Using Quantum ESPRESSO with PW91, we determine the biaxial strain in the (0001) plane at which the band gap of Al2SbAs (R3m) comes to 0.314 eV, allowing a tolerance of 0.007 eV. All structures used here were relaxed beforehand with PBE. Runs are limited to -1.5, -0.75, 0, +0.75 and +1.5 %, and no intermediate settings are available.

Starting at 0 %, we obtain 0.370 eV. Because this is above the target and one run cannot show the trend, a second run at +0.75 % is needed. It yields 0.334 eV.

Drawing a straight line through the two most recent points gives about +1.17 % for the target. The closest setting we can use is +1.5 %, and it yields 0.298 eV. No setting meets the tolerance. The target of 0.314 eV lies between the results for the neighbouring settings +0.75 % and +1.5 %, but neither is close enough. The closer of the two is +1.5 %, with 0.298 eV, and a straight line between the two results reaches the target at about +1.17 %.